Which of 13 crystals that contain sulfur has a band gap of 2.38 eV, within 0.09 eV? We calculate the band gap with PBEsol in GPAW, one candidate at a time. Earlier calculations give the formation energy for every candidate, as shown in the following table.

```
candidate     structure  formation energy (eV/atom)
Sc2Sb2Te4SeS       Imm2                      -0.465
HfVS4              R-3m                      -0.926
Na2S               Pnma                      -1.051
CdPbS2             P3m1                      -0.447
Hg3Te2S           P-3m1                      -0.068
Na5AlSe2S2         P2_1                      -1.112
RbInS2         P6_3/mmc                      -0.927
Cu2Pt2TeS3       I4/mmm                      -0.050
Pt3S4             Fd-3m                      -0.376
Al2GaInSe2S4         Pm                      -0.734
Cr2CuTe2S2           Cm                      -0.385
Mg2ZnSe2S        Cmc2_1                      -1.086
Mg3Cd3SeS5           Cm                      -1.002
```

For crystals that contain sulfur, a higher formation energy has mostly gone together with a smaller band gap in earlier results, and this helps us decide which candidate to try.

1. A first calculation for Hg3Te2S gives 0.00 eV.
2. Too low. The next choice is Mg3Cd3SeS5, with a lower formation energy of -1.002 eV/atom, and it yields 1.80 eV.
3. The value falls short of the target, so we go to a lower formation energy. For Mg2ZnSe2S (formation energy -1.086 eV/atom), the result is 2.37 eV.

Since this is close enough to 2.38 eV, we have found the crystal and stop here after three runs.